Thickness of a film with (110) faces needed for a chosen electron affinity in AlAs (zinc blende)

Which thickness of a film with (110) faces brings the electron affinity of AlAs (zinc blende) to 4.936 eV within 0.040 eV? Runs with HSE06 in VASP 6.6.1 answer this. The structures were relaxed beforehand with PBEsol. The available settings are 6, 10, 14.1 and 18.1 Å. No other settings can be run.

We start at 18.1 Å. The result is 4.195 eV. The first run used an end setting and gave a value that was too low. Only settings on one side remain. The next is 14.1 Å, which gives 4.333 eV. That is closer, but not there yet. Going further, to 10 Å, gives 4.418 eV. The last step went the right way but not far enough. The next run, at 6 Å, gives 4.950 eV. The value is close enough. The search ends after four runs.